The question is at which pressure the lattice parameter b of P3N5 (Imm2) reaches 12.829 Å, within 0.010 Å. I answered it with PBEsol calculations in VASP. I can only run it at 0, 2, 4 and 6 GPa.

I started at 0 GPa. That gives 12.914 Å. Right now the value is too high. Since pressure usually shortens the lattice parameters, I moved to 2 GPa. The value there is 12.833 Å. That result meets the target within the tolerance. No further runs are needed.